The task here is to find, among 13 crystals of space group Cm that contain selenium, a crystal whose minimum direct gap is 0.502 eV within 0.040 eV. Each candidate is calculated in turn with r2SCAN+rVV10 in VASP 6.6.1. The crystal structures used here had been relaxed beforehand with r2SCAN+D3(BJ).

Before the search begins, the mean atomic mass is known for all candidates. The values are listed below.

```
candidate	mean atomic mass (u)
Sn3Se5S	87.01
Mo3TeSeS4	69.18
BiSb3Te2Se4	114.53
In6Te2Se3S	101.09
Al8Se5S3	44.18
W4SeS7	86.56
Mo4Se3S5	65.08
Al6Te2Se3S	57.17
Bi4TeSe5	135.84
WMoSe2S2	83.64
Sc4Bi2Te8Se	113.17
In4Se3S	91.03
Ga6Te2Se3S	78.54
```

Earlier results for crystals of space group Cm that contain selenium show that those with a higher mean atomic mass mostly have a smaller minimum direct gap. We use this to guide the choice among the candidates.

The first candidate is BiSb3Te2Se4. Its minimum direct gap is 0.668 eV. We are above the target, so a crystal with a higher mean atomic mass comes next. For Bi4TeSe5, with 135.84 u, the value is 0.525 eV. This value lies within the tolerance of the target, so this crystal is the one we were looking for.